# Tuning the volume per atom of CaZn2O3 (P3m1) through the pressure

The volume per atom of CaZn2O3 (P3m1) is to be brought to 13.2 Å³, within 0.1 Å³, by choice of the pressure. Runs at several settings are calculated with PBEsol in VASP. No settings other than 0, 3, 6 and 12 GPa are accessible for the runs.

The first run is made at 12 GPa, and 12.4 Å³ is obtained. Because pressure lowers the volume per atom, a value that is too low indicates on which side the next setting should lie. The setting 6 GPa was taken and yielded 12.9 Å³. The linear estimate from the last two runs is about 2.4 GPa. At 3 GPa, the closest setting available, 13.2 Å³ is obtained. The result lies close enough to the target, and no further runs are needed. In total, three runs were made.